Finding the pressure that gives In4SbAsP2 (P-4m2) the wanted minimum optical phonon frequency

At what pressure does the minimum optical phonon frequency of In4SbAsP2 (P-4m2) come to 24 cm⁻¹ (within 1 cm⁻¹)? To find out, we ran PBEsol calculations in GPAW. Runs can only be done at the following settings: 0, 2, 4, 6 and 8 GPa.

The first result, at 0 GPa, is 39 cm⁻¹. The first run already used the setting at one end of the range, and the result came out too high. That leaves only the settings on one side, so the next run uses 4 GPa, which gives 29 cm⁻¹. A straight line through the last two runs reaches the target at about 6.0 GPa. The nearest available setting is 6 GPa, which gives 24 cm⁻¹. The target of 24 cm⁻¹ is met within the tolerance, and the search ends here.

All runs mentioned so far are listed below in the order they were carried out.

| pressure (GPa) | min. optical phonon at Γ (cm⁻¹) |
|---|---|
| 0 | 39 |
| 4 | 29 |
| 6 | 24 |